Setting the density of states near the Fermi level of InCo4Bi (P-6m2): a search over pressure

Search over pressure for InCo4Bi (P-6m2). Goal: density of states near the Fermi level 1.46 states/eV per atom ± 0.01 states/eV per atom. Each run uses PBEsol in GPAW. The available settings are limited to 0, 3, 6 and 12 GPa.

At 0 GPa the result is 1.73 states/eV per atom. Run one sat at the edge of the available settings and came out too high. With one side left to search, 3 GPa is next. Result: 1.69 states/eV per atom. The step was in the right direction but too small. At 6 GPa, further along, the result is 1.60 states/eV per atom. By a linear estimate the target lies at about 10.7 GPa. The next run is at the nearest available setting, 12 GPa: 1.46 states/eV per atom. The result lies within tolerance. Total: four runs.